Searching over the pressure for a wanted lattice parameter b of SrPbAsI (Pmm2)

Our goal is a lattice parameter b of 4.8930 Å for SrPbAsI (Pmm2), within 0.0100 Å, and the setting we can change is the pressure. We find it by running PBEsol calculations in Quantum ESPRESSO. The settings available to us are limited to 0, 0.5, 1, 1.5 and 2 GPa, so the search has to stay within these values.

To start, we run the calculation at 0.5 GPa. It gives 5.0564 Å. Let us use what we know from physics. The current value is too high, and pressure usually shortens the lattice parameters. That points us toward 1 GPa, and the calculation gives 5.0131 Å. A straight line through the last two runs reaches the target at about 2.39 GPa. The nearest setting available is 2 GPa, and it gives 4.8903 Å. This is close enough to the target of 4.8930 Å, so the search ends after three runs.

The table below lists every run described above, in the order in which it was made.

| pressure (GPa) | b (Å) |
|---|---|
| 0.5 | 5.0564 |
| 1 | 5.0131 |
| 2 | 4.8903 |